Finding the share of Sn replaced by Pb that gives SiGe2Sn (Cm) a wanted lattice parameter b

Using PBEsol in GPAW 26.7.0, the lattice parameter b of SiGe2Sn (Cm) is calculated at several values of the share of Sn replaced by Pb until it comes to 4.1300 Å, within 0.0020 Å. Possible runs are restricted to the settings 0, 33.3, 66.7 and 100 %.

We start at 0 % and obtain 4.1159 Å.

First run: extreme setting, value too low. Only the settings on one side remain, so 66.7 % comes next. Result: 4.1465 Å.

From the last two results, a straight line meets the target at roughly 31 %. The run at 33.3 %, the closest available, gives 4.1298 Å.

This is within the tolerance, so the search stops here.